Problem: find the strain along [010] under uniaxial stress for which the density of SiGeN2O (Cc) is 3.798 g/cm³, within 0.006 g/cm³. Method: calculations with MACE-MPA-0+D3(BJ), carried out in MACE 0.3.16. Runs are possible at -2, -1, 0, +1 and +2 % and at no other setting.

The search begins with a run at +2 %, which gives 3.683 g/cm³. It is known that stretching a crystal usually lowers its density. Since the value so far is too low, this points the search toward +1 %, and that setting gives 3.708 g/cm³.

From a straight line through the two latest points, the target should be near -2.6 %. At -2 %, the nearest possible setting, we get 3.795 g/cm³. This meets the target of 3.798 g/cm³ within the tolerance, and the search ends.